Selecting among crystals of four elements by net spin moment per atom

The aim is to find which of 11 crystals of four elements has a net spin moment per atom of 1.6 μB, to within 0.1 μB. The net spin moment per atom is calculated with optB88-vdW in VASP 6.6.1, one candidate at a time. Before these calculations, the crystal structures were relaxed with PBEsol. Earlier calculations provide the density of states near the Fermi level of every candidate, as listed in the following table.

| candidate | DOS within 0.2 eV of the Fermi level (states/eV per atom) |
|---|---|
| MnFe2CoNi4 (Pmmm) | 0.91 |
| Ta2VRu3Si3 (Amm2) | 0.76 |
| BaNbMnBi2 (I-4m2) | 0.52 |
| Sr2ZrRuO6 (I4/m) | 0.27 |
| Mn3Co3Ni2N2 (P4mm) | 1.18 |
| HfMnSi2Pb2 (C2/m) | 0.64 |
| Hf2VRu3Si3 (Amm2) | 0.63 |
| Mn4AlGaC2 (P-6m2) | 0.63 |
| Fe4CoNiPt2 (Cm) | 0.88 |
| Li2AlNiO4 (C2/m) | 0.25 |
| Ca2FeMoSi2 (P-4m2) | 0.67 |

Earlier results for crystals of four elements show that those with a higher density of states near the Fermi level mostly have a larger net spin moment per atom. This trend, which holds for crystals of four elements, guides the choice of candidates.

1. The search starts with Mn4AlGaC2, which gives 0.8 μB.
2. The result is below the target, which points to a crystal with a higher density of states near the Fermi level. MnFe2CoNi4, whose density of states near the Fermi level is 0.91 states/eV per atom, gives 1.6 μB.

Being within the tolerance, this crystal satisfies the search, and no further candidates are examined.